Finding the biaxial strain in the (100) plane at which BaSrTi2O6 (I4mm) reaches a target strain normal to the plane

Target: a strain normal to the plane of -0.66 % for BaSrTi2O6 (I4mm), within 0.09 %. Setting to vary: biaxial strain in the (100) plane. Each value is calculated with PET-OMat-S in UPET 0.3.1. Only -2, -1, +1 and +2 % can be used as settings.

We start at -2 %. The result is 1.11 %. We try -1 % next, because the value is too high and a crystal that is stretched in a plane usually gets thinner across it. The run gives 0.55 %.

A straight line through the last two runs reaches the target at about +1.2 %. The nearest available setting is +1 %. It gives -0.48 %. That moved toward the target but did not reach it. We continue to +2 %, which gives -0.94 %. We stop here with no setting found. The results for +1 % and +2 % lie on either side of -0.66 %, and no setting lies between them. Both miss the tolerance. The closest result is -0.48 %, from +1 %. The target would be reached at about +1.4 % on a straight line.

The table lists all runs described above, in the order they were made.

| strain (%) | normal strain (%) |
|---|---|
| -2 | 1.11 |
| -1 | 0.55 |
| 1 | -0.48 |
| 2 | -0.94 |